Search among crystals of space group P3m1 for a target mean nearest-neighbour distance

This section describes how I searched 15 crystals of space group P3m1 for a mean nearest-neighbour distance of 2.065 Å (within 0.020 Å), computing the mean nearest-neighbour distance for each candidate in turn with SevenNet-l3i5 in SevenNet.

Each candidate's mean atomic mass is known in advance, as shown in the table below.

| candidate | mean atomic mass (u) |
|---|---|
| HfTi4VN6 | 42.1 |
| LuYSc2O6 | 45.0 |
| Co2RhRu | 80.5 |
| TaNbMo2P4 | 73.7 |
| Si2GeSn | 61.9 |
| GaAlAs2 | 61.6 |
| ZnCdSeS | 72.2 |
| ZnSnTeSe | 97.7 |
| AlInBiP | 95.4 |
| Nb3Al2W3C4 | 77.7 |
| CaZnCd2O4 | 49.3 |
| Si7Ge4PbC4 | 46.4 |
| Al3SbAsP | 51.4 |
| TiV4CN4 | 32.0 |
| In2CO | 64.4 |

Among crystals of space group P3m1, a higher mean atomic mass has mostly gone with a larger mean nearest-neighbour distance in earlier results, and I chose candidates accordingly. The first candidate is TaNbMo2P4, whose mean nearest-neighbour distance comes out as 2.495 Å. The value is above the target. Moving to a lower mean atomic mass, I calculated TiV4CN4, whose mean atomic mass is 32.0 u, and found 2.054 Å. With this result, the crystal meets the target value 2.065 Å, and no further candidates were needed.